### Picking out one of the crystals that contain arsenic by its effective electron mass

We're looking among 12 crystals that contain arsenic for one with an effective electron mass of 0.138 mₑ, to within 0.010 mₑ. We work through them one by one, using LAK in VASP 6.6.1.

The table below collects the band gap of the candidates, as found in earlier calculations.

```
candidate           band gap (eV)
Al3BAs2P2 (Pm)               1.35
Sr3AsBr3 (Pm-3m)             1.96
In3BAs2P2 (Pmm2)             0.47
Al4SbAs3 (Pmm2)              1.49
AlAs (wurtzite)              2.39
Ga4Sb2AsP (P-42m)            0.41
Al2InAsP2 (P3m1)             1.45
Ga2InB2As5 (I-4m2)           0.64
Al3Sb2As (P3m1)              0.93
GaInAsP (P-4m2)              1.02
Al2SbAs (R3m)                1.01
AlBAsN (P3m1)                1.02
```

Earlier results for crystals that contain arsenic show that those with a larger band gap mostly have a larger effective electron mass. We can use that to guide the choice.

Starting with Al4SbAs3, the result is 0.262 mₑ. Since the result is above the target, we pick Al3Sb2As with its smaller band gap of 0.93 eV. That gives 0.139 mₑ. That's within the tolerance of the target, so we have found our crystal.